The biaxial strain in the (001) plane at which the minimum direct gap of Sc2AlInN4 (Pmm2) reaches 1.24 eV, within 0.01 eV, is determined from calculations with PBEsol in Quantum ESPRESSO 7.5. Only the settings -2.4, -1.6, -0.8 and 0 % could be sampled in the runs.

A first run at -0.8 % gives 1.39 eV. This value is too high. Since a single run does not show in which direction the setting must be changed, a second calculation is performed at 0 %, which gives 1.47 eV. Assuming a linear dependence between the last two points, the target would be reached at about -2.30 %. At -2.4 %, the nearest setting available, 1.24 eV is obtained. Since the deviation from 1.24 eV is within the tolerance, this setting was accepted and the search was terminated after three runs.